## AlAs (rock salt): share of As replaced by Sb required for a target lattice parameter a

The share of As replaced by Sb is sought at which AlAs (rock salt) has a lattice parameter a of 5.63 Å, within 0.02 Å, using calculations with r2SCAN in VASP 6.6.1. No settings other than 0, 25, 50, 75 and 100 % were accessible to the calculations.

The first run, at 100 %, gives 5.73 Å. The value from the first run, made at an extreme setting, exceeds the target. With the search thus confined to one side, 50 % follows and gives 5.52 Å. A straight line through the last two runs reaches the target at about 76 %. The nearest available setting, 75 %, gives 5.63 Å. With this value inside the tolerance, no further runs are needed.